What biaxial strain in the (001) plane gives Mn2FeCo (Pmmm) the volume per atom we are after

The aim was a volume per atom of 10.49 Å³ for Mn2FeCo (Pmmm), within 0.01 Å³, by adjusting the biaxial strain in the (001) plane. All runs were LDA calculations in VASP. The set-up only allows runs at 0, +0.5, +1 and +1.5 %, so I can't check any intermediate values.

At +1.5 %, the starting point, the result was 10.56 Å³.

Because stretching a crystal usually gives it more volume, a value that is too high tells you which side of the range to search. I therefore went to +1 % and got 10.49 Å³.

That falls within the tolerance, so no further runs were needed.